I want to know at which share of Sn replaced by Zr the volume per atom of SnO2 (P4_2/nmc) comes to 11.41 Å³, within 0.03 Å³. To find out, I run rigid-ion Morse calculations in LAMMPS 22 Jul 2025. I can only run the calculation at the following settings: 0, 25, 50 and 75 %.

My first run is at 50 %. The result is 11.28 Å³.

The value so far is too low, but I do not yet know which way to go. A second run at 0 % gives 11.76 Å³.

A linear estimate based on the last two runs gives about 36 %. Since 25 % is the nearest setting available, I run it and find 11.43 Å³.

This is within the tolerance, so the search ends here.